# Selecting a crystal with a target minimum direct gap from crystals of space group Pmm2

From 8 crystals of space group Pmm2, a crystal with a minimum direct gap of 3.1 eV, within 0.1 eV, was sought. Each candidate was calculated individually with LAK in VASP 6.6.1. All crystal structures had been relaxed with PBEsol before these calculations. Known values of the mean atomic mass for all candidates were as follows.

\begin{tabular}{lr}
\hline
candidate & mean atomic mass (u) \\
\hline
Sr2TiSnO6 & 43.78 \\
LiHf2GaO6 & 52.96 \\
LiHf2AlO6 & 48.69 \\
BaSrZrTiO6 & 46.00 \\
LaTaPb2O6 & 83.03 \\
Sr2HfTiO6 & 49.76 \\
SrMgHfTiO6 & 43.43 \\
NaLiTa2O6 & 48.78 \\
\hline
\end{tabular}

The choice was guided by earlier results for crystals of space group Pmm2, in which a higher mean atomic mass mostly went with a smaller minimum direct gap.

Starting with LaTaPb2O6, we obtained 2.4 eV.

The next candidate, LiHf2GaO6, was chosen for its lower mean atomic mass of 52.96 u, because the previous value was too low. It gave 2.5 eV.

As the last result was too low, the search moved to a lower mean atomic mass and took SrMgHfTiO6 (43.43 u), giving 3.5 eV.

According to a linear estimate, the target corresponded to a mean atomic mass of about 47.24 u. The next candidate was BaSrZrTiO6 (46.00 u), which gave 3.1 eV.

With this result, the crystal that was looked for had been found.